Screening crystals that contain aluminium for a given formation energy

Question: which of 10 crystals that contain aluminium has a formation energy of −0.30 eV/atom, within 0.05 eV/atom? The formation energy is calculated with PBE in the unnamed plane-wave code, one candidate at a time.

Known mean nearest-neighbour distance, taken from earlier calculations, per candidate:

```
candidate         mean nearest-neighbour distance (Å)
AlGa7P6N2 (R3m)                                 2.223
Mg6Al3GaO12 (Cm)                                1.943
TiTaAl4 (Amm2)                                  2.729
Sc4AlInN6 (C2)                                  2.182
MnAl2Ni (P4/mmm)                                2.526
MnAlNiSi (F-43m)                                2.459
AlIn (P4/mmm)                                   3.116
Al2GaIn2P5 (R3m)                                2.417
GaAlSb2 (Pmn2_1)                                2.690
AlRh (P3m1)                                     2.531
```

Among crystals that contain aluminium, those with a larger mean nearest-neighbour distance mostly have a higher formation energy. The search uses this.

First candidate: MnAlNiSi, with −0.39 eV/atom. The result is below the target. MnAl2Ni has a larger mean nearest-neighbour distance (2.526 Å) and is tried next. It gives −0.47 eV/atom. For MnAl2Ni, the value moved the wrong way. The mean nearest-neighbour distance is not the only factor. The search goes on. A larger mean nearest-neighbour distance is needed, and AlRh (2.531 Å) is calculated next, returning −0.38 eV/atom. This is too low. The next candidate is TiTaAl4, whose mean nearest-neighbour distance is larger, at 2.729 Å. It gives −0.34 eV/atom. This crystal meets the target. Done.